The question is which of 10 crystals that contain nitrogen has an effective hole mass of 0.40 mₑ, within 0.01 mₑ. We calculate the effective hole mass with TASK in VASP, one candidate at a time. One thing to keep in mind: the structures were relaxed beforehand with a different method, r2SCAN. Earlier calculations give us the minimum direct gap for each candidate. They are collected here:

| candidate | structure | minimum direct gap (eV) |
|---|---|---|
| ZnGa2SnN4 | I-42m | 1.605 |
| CuSeCN | P6_3mc | 3.025 |
| AlGa4In3N8 | Pm | 1.728 |
| Al4PN3 | Pm | 1.855 |
| ScAl5N6 | P-4m2 | 3.899 |
| ZnWN2 | P6_3/mmc | 2.022 |
| TiCdN2 | P3m1 | 1.308 |
| CaTiN2 | P3m1 | 2.653 |
| B4PN3 | Pm | 2.025 |
| ScAl2CNO | R-3m | 1.196 |

So for crystals that contain nitrogen, the earlier results suggest a rule: when the minimum direct gap is larger, the effective hole mass is mostly larger too. We use that to pick candidates.

First we calculate ScAl5N6. The result is 1.26 mₑ.

The result is above the target, so we pick a crystal with a smaller minimum direct gap, namely TiCdN2 at 1.308 eV, and get 0.40 mₑ.

That meets the target of 0.40 mₑ within the tolerance, so this crystal is the answer. The search took two runs.